At which biaxial strain in the (001) plane does the density of IrRuO4 (P2_1/c) come to 9.95 g/cm³, within 0.02 g/cm³? I used MACE-MPA-0 calculations in MACE to find out. Only the settings -4.5, -3, -1.5 and 0 % are open to calculation here.

The first run, at 0 %, gives 9.78 g/cm³.
The current value is too low. From physics, stretching a crystal usually lowers its density. The next setting is therefore -3 %, and there the value is 10.11 g/cm³.
Taking the last two runs and joining them by a straight line gives about -1.5 % for the target. Running -1.5 %, the closest available, gives 9.94 g/cm³.
This is within the tolerance, so I ended the search here.

The table below records every run, in the order in which I performed them.

```
strain (%)  density (g/cm³)
0                      9.78
-3                    10.11
-1.5                   9.94
```